Screening point defects in crystals that contain carbon by substitution energy

Which of 12 point defects in crystals that contain carbon has a substitution energy of 4.182 eV, within 0.200 eV? The substitution energy is calculated with PET-OMat-S in UPET, one candidate at a time. For every candidate, earlier calculations provide the change in volume per atom, listed below.

```
candidate  crystal structure                      defect  change in volume (%)
C                    diamond  Si-doped, cell of 54 atoms                  2.95
Ta4CN                  P-3m1  Nb-doped, cell of 24 atoms                  0.17
TiSiC2                  P3m1  Al-doped, cell of 36 atoms                  0.57
MoSi2C3                 P3m1  Al-doped, cell of 48 atoms                  0.63
ZrHfAl4C5                R3m  Sn-doped, cell of 33 atoms                  2.01
Y2C3N6                  C2/m  Ge-doped, cell of 33 atoms                  5.17
SiSn3C4                P-43m   P-doped, cell of 32 atoms                 -3.38
TiTaAlC                P-3m1  Si-doped, cell of 32 atoms                 -0.82
Hf3C2N                  Immm  Ta-doped, cell of 30 atoms                 -0.70
SiC              zinc blende  Ga-doped, cell of 32 atoms                  1.45
NbSiC2                P6_3mc  Ta-doped, cell of 32 atoms                 -0.05
TiWC                    P3m1  Mg-doped, cell of 27 atoms                  0.37
```

Previous results for point defects in crystals that contain carbon point to a simple pattern. Where the change in volume per atom is larger, the substitution energy is mostly higher as well, and the search follows that.

First up is Ge-doped Y2C3N6, which gives 5.693 eV. Above target. Next is Si-doped C, chosen for its smaller change in volume per atom (2.95 %), and it gives 4.279 eV. That is a match, which ends the search after two runs.